We look for a crystal with an effective electron mass of 0.102 mₑ, allowing 0.010 mₑ, among 10 crystals that contain magnesium. One candidate at a time is calculated with r2SCAN in the unnamed plane-wave code. Values of the band gap for all candidates, known from earlier calculations, are given here.

| candidate | band gap (eV) |
|---|---|
| CaMgAlAgS4 (I-4) | 2.7 |
| MgCdPb2P4 (I-4) | 0.3 |
| Mg2GeSnO6 (C2/m) | 3.2 |
| Mg4ZrGeO8 (I-4) | 3.9 |
| Mg4Cd3O7 (C2/m) | 1.6 |
| Mg2TaN3 (C2/m) | 1.5 |
| MgCd4Te5 (R3m) | 1.4 |
| MgZnCd2Se4 (Amm2) | 1.6 |
| Ca3Mg3N4 (P2/m) | 0.8 |
| MgCdHgTe3 (Imm2) | 1.0 |

For crystals that contain magnesium, previous results suggest a simple guide: where the band gap is larger, the effective electron mass is mostly larger as well. The candidates are picked with this in mind.

We begin with MgZnCd2Se4. Its effective electron mass comes out as 0.131 mₑ.

The value is too high. A smaller band gap should help, so MgCd4Te5 (1.4 eV) is next. Its result is 0.112 mₑ.

This crystal is the one that was looked for, so the search ends here.